Goal: find the pressure at which the lattice parameter a of Si11Ge3 (Imm2) reaches 3.898 Å, within 0.005 Å. Calculations with PBE in CP2K 2026.2. Only 0, 1.5, 3 and 6 GPa are open for calculation.

Starting at 0 GPa: 3.909 Å. As pressure usually shortens the lattice parameters, a value that is too high calls for a step toward 1.5 GPa. That run gives 3.886 Å. The target of 3.898 Å is bracketed by the neighbouring settings 0 GPa and 1.5 GPa, yet both results miss the tolerance. The nearer one is 0 GPa, giving 3.909 Å. A straight line between them reaches 3.898 Å at about 0.7 GPa. No available setting meets the target.